This page tracks a search among 15 crystals of space group C2. The goal is an effective electron mass of 0.7 mₑ, give or take 0.1 mₑ. Candidates are calculated one by one with PBEsol in VASP.

The band gap of every candidate is already known from earlier calculations. Here they are.

| candidate | band gap (eV) |
|---|---|
| SiGeSn2Se4S4 | 1.57 |
| ScInSi2O7 | 3.59 |
| Li2Ta2SiGeO10 | 3.80 |
| ScAl2In3N6 | 1.68 |
| LiAgP2S6 | 1.18 |
| La4SeSO12 | 3.67 |
| Sn2Se3S | 1.15 |
| Al2Ga2SbAsP2 | 0.86 |
| Li2Ga2TeO3 | 1.88 |
| BaSrC4S4N4 | 3.69 |
| Ag2BiSbO4 | 0.77 |
| CaAgAuSiS4 | 0.52 |
| Al3BiO6 | 3.50 |
| Cu2B2Te3S | 0.75 |
| Zn2BeHgTe4 | 0.93 |

In earlier results for crystals of space group C2, candidates whose band gap is larger mostly have an effective electron mass that is larger. We rely on this when choosing.

First up is BaSrC4S4N4, with an effective electron mass of 1.9 mₑ.

Too high. We move to a smaller band gap and try Zn2BeHgTe4 (0.93 eV). The result is 0.1 mₑ.

Drawing a straight line through the last two results gives a band gap of about 1.85 eV. We pick Li2Ga2TeO3, whose band gap of 1.88 eV is closest. It gives 0.3 mₑ.

Since the value is too low, we look for a larger band gap. Al3BiO6 has 3.50 eV. It gives 0.6 mₑ.

This is the crystal the search was after. It took four runs to find it.